Selecting from crystals that contain nitrogen by minimum direct gap

This section identifies which of 14 crystals that contain nitrogen has a minimum direct gap of 3.7 eV, within 0.2 eV. We calculated candidates one by one with HSE06@PBE in GPAW. All structures were first relaxed with PBEsol. For each candidate, the table gives the known mean atomic mass.

| candidate | structure | mean atomic mass (u) |
|---|---|---|
| MgSiN2 | R-3m | 20.10 |
| MgGa2GeN4 | I-4 | 36.55 |
| Ga4As2PN | I-4 | 59.21 |
| Ga6PN5 | P31m | 43.28 |
| YGaN2 | R-3m | 46.66 |
| TaNO | C2/m | 70.32 |
| Si5CN8 | I-4 | 18.89 |
| ZrGePb2N4 | Cm | 79.29 |
| BNO2 | Pmm2 | 14.20 |
| Al4GaN5 | Imm2 | 24.77 |
| ZnTeH4N2 | P2_1 | 28.13 |
| Si5PbN8 | I-4 | 32.83 |
| Li2PNO2 | Cmc2_1 | 15.14 |
| Sr2IN | R-3m | 79.04 |

We guided the choice by a trend seen in earlier results for crystals that contain nitrogen. Those with a higher mean atomic mass mostly show a smaller minimum direct gap.

1. The first calculation, for ZrGePb2N4, gives 3.0 eV.
2. The value is too low. The next candidate, TaNO, has a lower mean atomic mass of 70.32 u and gives 3.8 eV.

This crystal meets the target of 3.7 eV, and the search ends.